# Locating a prescribed Young's modulus within a set of crystals that contain boron

The search covers 11 crystals that contain boron. The target is a Young's modulus of 110 GPa with a tolerance of 20 GPa, and each candidate is calculated singly with PBEsol in Quantum ESPRESSO 7.5.

The formation energy of every candidate is known from earlier calculations. The following table collects these values.

| candidate | formation energy (eV/atom) |
|---|---|
| AlGaB2P4 (P-42m) | -0.23 |
| ScZr2B6 (R-3m) | -1.03 |
| YHf2B6 (R-3m) | -0.91 |
| Sc6InSnB2 (Fm-3m) | -0.54 |
| B5As2P3 (R3m) | -0.25 |
| TaV2B6 (R-3m) | -0.75 |
| InB2AsP2 (P3m1) | 0.12 |
| V2MoB6 (R-3m) | -0.64 |
| B4PN3 (Pm) | -0.68 |
| Ti2TaB6 (R-3m) | -1.03 |
| BP (rock salt) | 0.54 |

Earlier results for crystals that contain boron show that the formation energy and the Young's modulus mostly move in opposite directions. This trend guides the choice of candidates. AlGaB2P4 is calculated first. The result is 193 GPa. The value exceeds the target, so the search moves to a higher formation energy. The next candidate, InB2AsP2, has 0.12 eV/atom. It yields 111 GPa. It meets the target of 110 GPa within the tolerance. The search ends after two runs.